Which of 11 crystals of space group I4/mmm that contain gold has a maximum zone-centre phonon frequency without LO shift of 172 cm⁻¹, within 6 cm⁻¹? The maximum zone-centre phonon frequency without LO shift is calculated with PET-OMAD-S in UPET, one candidate at a time. The mean atomic mass of each candidate is already known and is listed below.

| candidate | mean atomic mass (u) |
|---|---|
| Ta8Au | 182.7 |
| InAu2 | 169.6 |
| CuAuSn | 126.4 |
| ScAu2 | 146.3 |
| LiAu2As2 | 110.1 |
| LuAu2 | 189.6 |
| LiAu2P2 | 92.6 |
| NbAu2 | 162.3 |
| Au2Sn | 170.9 |
| YAu2 | 160.9 |
| LiAu2Sb2 | 128.9 |

The choice is guided by a trend seen earlier for crystals of space group I4/mmm that contain gold. Those with a higher mean atomic mass mostly show a lower maximum zone-centre phonon frequency without LO shift.

For LiAu2Sb2, the first candidate, the result is 181 cm⁻¹.

Above the target. Next is ScAu2, with a mean atomic mass of 146.3 u, which is higher. The calculation gives 222 cm⁻¹.

Contrary to the rule of thumb, ScAu2 lands further from the target. The mean atomic mass is clearly not all that counts. We continue. Since the value lies above the target, we take YAu2, whose mean atomic mass is higher at 160.9 u. Its result is 174 cm⁻¹.

That matches the target 172 cm⁻¹ within the tolerance, and the search ends after three runs.